## Picking a crystal from crystals of space group P6/mmm that contain boron to match a set maximum zone-centre phonon frequency without LO shift

I want to find, among 9 crystals of space group P6/mmm that contain boron, one with a maximum zone-centre phonon frequency without LO shift of 741.00 cm⁻¹ within 10.00 cm⁻¹. Each candidate is calculated separately with MACE-MPA-0 in MACE. From earlier calculations, the candidates have the following bulk moduli.

\begin{tabular}{lr}
\hline
candidate & bulk modulus (GPa) \\
\hline
TaB2 & 240.5 \\
MnB2 & 247.3 \\
HfB2 & 242.0 \\
TaMn2B6 & 240.5 \\
MgB2 & 160.4 \\
AlB2 & 245.7 \\
LaNi3B2 & 178.6 \\
CeYIr6B4 & 247.2 \\
WB2 & 259.3 \\
\hline
\end{tabular}

In earlier results for crystals of space group P6/mmm that contain boron, the maximum zone-centre phonon frequency without LO shift is mostly higher when the bulk modulus is higher. This tells me which candidate to try.

First I calculate MnB2: 868.52 cm⁻¹. The value is too high, so the next candidate is TaB2, with a lower bulk modulus of 240.5 GPa. It yields 739.62 cm⁻¹. The result is within the tolerance, so this is the crystal I wanted.